The target was a Fermi velocity of 5.9 ×10⁵ m/s, within 0.1 ×10⁵ m/s, among 14 crystals that contain scandium. Calculations used SCAN in VASP 6.6.1, one candidate at a time. Structure relaxation had been done earlier with PBEsol.

Each candidate's mean atomic mass was available in advance and is tabulated here.

| candidate | structure | mean atomic mass (u) |
|---|---|---|
| Sc2ZnAl | P4/mmm | 46 |
| DyScTe2 | R-3m | 116 |
| ScTaGa2 | Pmmm | 91 |
| GdScTe2 | R-3m | 114 |
| ScCrGa2 | P4/mmm | 59 |
| ScVGa2 | Pmmm | 59 |
| ScTe | NiAs type | 86 |
| ScZrTaV | Pmm2 | 92 |
| LuScTe2 | R-3m | 119 |
| ScIn3 | Cu3Au type | 97 |
| YScTe2 | R-3m | 97 |
| ScNbGa2 | Pmmm | 69 |
| ScZrGa2 | Pmmm | 69 |
| ScBi | rock salt | 127 |

The choice of candidates followed a trend seen in earlier results for crystals that contain scandium: where the mean atomic mass was higher, the Fermi velocity was mostly higher as well.

The search began with Sc2ZnAl, which gave 3.7 ×10⁵ m/s.

Below target, so the search moved to a higher mean atomic mass: ScTaGa2 (91 u) gave 4.6 ×10⁵ m/s.

The result lay below the target. The next candidate, DyScTe2, had a higher mean atomic mass (116 u) and gave 2.5 ×10⁵ m/s.

Against expectation, DyScTe2 moved the result away from the target, showing that the mean atomic mass did not account for everything. The search continued. Since the value fell short of the target, ScBi was chosen for its higher mean atomic mass of 127 u. Its result was 6.9 ×10⁵ m/s.

The last two results, joined by a straight line, pointed to a mean atomic mass of about 124 u. Among the remaining crystals, LuScTe2 was closest at 119 u, giving 5.8 ×10⁵ m/s.

The match was found here, after five runs.